# A wanted elastic constant C11 among crystals of space group P3m1 that contain nitrogen

Question: which of 13 crystals of space group P3m1 that contain nitrogen reaches an elastic constant C11 of 290 GPa, within 10 GPa? Candidates are taken one by one and calculated with PBEsol in the unnamed plane-wave code. Earlier calculations give the following values of formation energy for the candidates.

```
candidate   formation energy (eV/atom)
AlGa2In3N6                       -0.34
Ti3NbAl2N2                       -1.18
TaAlN2                           -0.96
Zr2TiMoN4                        -1.24
Al4GaB7N12                       -0.96
Ga3InN4                          -0.38
AlWN2                            -0.70
Zr2HfCN2                         -1.63
Ga3AsPN                          -0.17
TiTaN                            -1.26
ZrMo2CN2                         -0.63
Y3Sc2InN6                        -1.54
Hf2VCN2                          -1.37
```

The choice is guided by a trend seen earlier for crystals of space group P3m1 that contain nitrogen. Those with a higher formation energy mostly show a lower elastic constant C11.

Candidate 1 is Zr2HfCN2. The calculation gives 494 GPa.

Too high, so a higher formation energy is wanted next. AlWN2, with -0.70 eV/atom, gives 388 GPa.

That is above the target, so the next candidate has a higher formation energy: AlGa2In3N6, at -0.34 eV/atom. It gives 254 GPa.

A straight line through the last two results puts the target at a formation energy of about -0.44 eV/atom. Of the crystals left, Ga3InN4 comes nearest, at -0.38 eV/atom, and gives 290 GPa.

The calculation for Ga3InN4 gives 290 GPa, which meets the target. This took four runs.